Calculations with PBEsol in the unnamed code were used to find at which pressure the density of Cr2MoCN2 (Amm2) came to 7.756 g/cm³, within 0.006 g/cm³. The settings open to the runs were limited to 0, 2, 4 and 6 GPa.

At 0 GPa, the first result was 7.717 g/cm³. At this point the result was too low. It is known that pressure raises the density, so the search moved to 4 GPa. This gave 7.799 g/cm³.

The straight line through the two latest points met the target at about 1.9 GPa. At 2 GPa, the nearest available setting, the result was 7.758 g/cm³. This met the target within the tolerance. In all, three runs were made.